Here we search for one setting. What biaxial strain in the (11-20) plane brings the density of Ge3Sn (R3m) to 5.243 g/cm³? We accept any result within 0.010 g/cm³. The runs use CP2K 2026.2 with PBE+D3(BJ). Our choice is limited to -1, 0, +1 and +2 %. Any other setting is outside what we can compute.

We start at 0 %. The result is 5.321 g/cm³. So far the value is too high. Since stretching a crystal usually lowers its density, the search moves to +2 %. That run gives 5.163 g/cm³. From a straight line through the last two results, we expect the target near +1.0 %. The nearest setting on offer is +1 %. There we get 5.243 g/cm³. That meets the tolerance. No further runs are needed.

All runs are collected in the following table. They appear in the order in which they were done.

```json
[
  {"strain (%)": 0, "density (g/cm³)": 5.321},
  {"strain (%)": 2, "density (g/cm³)": 5.163},
  {"strain (%)": 1, "density (g/cm³)": 5.243}
]
```